Calculations with VASP at the HSE06 level are employed to determine the share of Cs replaced by Rb at which the mean nearest-neighbour distance of CsPbBr3 (cubic perovskite) equals 3.227 Å within 0.001 Å. It should be kept in mind that the available settings are limited to 0, 25, 50, 75 and 100 %.

A calculation at 75 % provides the starting value of 3.218 Å. Being too low, the value calls for a second run to find the direction, and at 100 % this yields 3.217 Å. Reversing direction after a step the wrong way, the search continues at 50 % and obtains 3.221 Å.

The last step went in the right direction but not far enough, so the next run is made further on, at 25 %, giving 3.224 Å. On a linear estimate the target lies at about 0 %, and at 0 %, the nearest setting available, one obtains 3.228 Å. This lies within the tolerance, and the search ended there.